### Finding the biaxial strain in the (0001) plane at which Al2Ga3InAs6 (P31m) reaches a target band gap

At what biaxial strain in the (0001) plane is the band gap of Al2Ga3InAs6 (P31m) equal to 1.16 eV, within 0.02 eV? We answer with HSE06@PBE runs in GPAW 26.7.0. The structures had been relaxed beforehand with a different method, PBEsol. Runs are possible only at -0.8, 0, +0.8 and +1.6 %.

Run 1, at -0.8 %, gives 1.25 eV. Too high already at the end setting: this leaves only the settings on one side. Trying +0.8 % next gives 1.06 eV. The last two runs, joined by a straight line, meet the target at about -0.04 %. At 0 %, the nearest setting, the result is 1.16 eV. This lies within the tolerance, so the search ends after three runs.